## A crystal with a target density among crystals of two elements

Here 12 crystals of two elements are screened for a density of 8.983 g/cm³, within 0.300 g/cm³. The density of each candidate is computed separately with PBEsol in VASP. Each candidate's mean atomic mass is already available. The values are given below.

```
candidate     structure  mean atomic mass (u)
ScAg3             Fm-3m                  92.1
SiN           NiAs type                  21.0
Fe2Ge          P6_3/mmc                  61.4
ZrSe2         CdI2 type                  83.1
TiSi3        Cu3Au type                  33.0
Bi2Te3               P1                 160.2
BN               P6_3mc                  12.4
PtSe2            rutile                 117.7
NaF            P6_3/mmc                  21.0
Ti5Si3         P6_3/mcm                  40.4
SnO2          CdI2 type                  50.2
K2S        antifluorite                  36.8
```

Earlier results for crystals of two elements show that those with a higher mean atomic mass mostly have a higher density. This guides the choice of candidates.

The first calculation is for SnO2. It yields a density of 5.765 g/cm³. A result that is too low calls for a higher mean atomic mass. The candidate PtSe2 has 117.7 u. It yields 9.084 g/cm³. With this result, the target of 8.983 g/cm³ is met within the tolerance. The crystal sought has thus been found.